Goal: the share of Na replaced by Li where NaNO2 (Imm2)'s band gap comes to 2.32 eV, within 0.02 eV. Calculations are done with LDA in GPAW. Relaxation of the structures was done earlier, with PBEsol. The choice of setting is limited to 0, 33.3, 66.7 and 100 %.

At 66.7 %, the first run gives 1.98 eV.

This is too low. One run does not show which way to go. So a second run is made at 33.3 %. It gives 2.04 eV.

The last step helped, but more is needed. So the next run is at 0 %. It gives 2.31 eV.

This is within the tolerance of the target value. We stop here after three runs.